Which of 13 crystals that contain lutetium has a density of 5.777 g/cm³, within 0.300 g/cm³? The density is calculated with SCAN in VASP 6.6.1, one candidate at a time.

The table lists the known mean atomic mass for each candidate.

```
candidate           mean atomic mass (u)
LuGaO3 (R3m)                          59
LuTa2AlO8 (P2)                        58
LuIn2Bi2As (P-6m2)                   150
LuIr3B2 (P6/mmm)                     129
RbLuAsI (R3m)                        116
LuHg (CsCl type)                     188
LuNbO4 (P2_1)                         55
LuNbO4 (P-4m2)                        55
LuScO3 (R-3c)                         54
LuScAl2S6 (P2_1/c)                    47
LaLuF6 (P2/m)                         53
LuPd3 (Cu3Au type)                   124
LaLuTa2O8 (P2)                        67
```

In earlier results for crystals that contain lutetium, mean atomic mass and density mostly rise together. A candidate with a higher mean atomic mass is therefore expected to have a higher density.

LuIn2Bi2As comes first. Its density is 6.908 g/cm³. That is too high, so the next candidate has a lower mean atomic mass: LuPd3, at 124 u. It gives 12.569 g/cm³. Contrary to the guide, LuPd3 moves the result away from the target. Other factors besides the mean atomic mass matter here. The search continues. Since the value is too high, LuScAl2S6 is tried next for its lower mean atomic mass of 47 u. It gives 3.891 g/cm³. A straight line through the last two results puts the target at a mean atomic mass of about 64 u. LaLuTa2O8 comes nearest among those left, at 67 u, and gives 8.700 g/cm³. The last result is too high. A lower mean atomic mass points to LaLuF6 (53 u), which gives 5.819 g/cm³. A match. Search finished after five runs.